# Finding the biaxial strain in the (0001) plane that gives PbSbAsO6 (P312) a target strain normal to the plane

Here we search for the biaxial strain in the (0001) plane that brings the strain normal to the plane of PbSbAsO6 (P312) to −1.16 % within 0.20 %, using PBEsol in GPAW 26.7.0. Keep in mind that runs are possible only at -2.4, -1.2, +1.2 and +2.4 %.

We begin with −2.4 %, which gives 2.51 %. At this point the value is too high. Recall that a crystal that is stretched in a plane usually gets thinner across it. Following this, we move to −1.2 %, which gives 1.25 %. From the last two runs, a straight line suggests +1.1 %. We take the nearest available setting, +1.2 %, and obtain −1.23 %. That is within the tolerance, and the search ends here.